Which of the films that contain vanadium meets the surface energy target

The question is which of 11 films that contain vanadium reaches a surface energy of 1.065 J/m², within 0.090 J/m². Candidates are calculated one after another using LDA in VASP.

From earlier calculations, mean nearest-neighbour distance for each candidate is as follows.

| candidate | crystal structure | film | mean nearest-neighbour distance (Å) |
|---|---|---|---|
| VTl2CS(11-20) | P-6m2 | 5.1 Å | 2.309 |
| Sc2VN3(10-10) | P-3m1 | 7.9 Å | 2.014 |
| TaV2W3(010) | Cmmm | 8.9 Å | 2.617 |
| VWO4(010) | Cmmm | 6.7 Å | 1.874 |
| VN(110) | zinc blende | 7.7 Å | 1.825 |
| VRuO4(010) | Cmmm | 6.6 Å | 1.822 |
| Ta2VCN2(010) | Amm2 | 13.4 Å | 1.957 |
| VIrO4(100) | Cmmm | 9.4 Å | 1.877 |
| VO2(100) | rutile | 9.1 Å | 1.821 |
| VNi2(001) | Immm | 14.8 Å | 2.447 |
| ZrVSi2(100) | Pmn2_1 | 5.5 Å | 2.438 |

In films that contain vanadium, mean nearest-neighbour distance is a useful guide, since earlier results mostly pair a larger mean nearest-neighbour distance with a higher surface energy. First candidate: Ta2VCN2(010), with a surface energy of 3.927 J/m². That is too high, so the next candidate should have a smaller mean nearest-neighbour distance: VO2(100), with 1.821 Å, which gives 1.009 J/m². This is the crystal sought, and the search ends.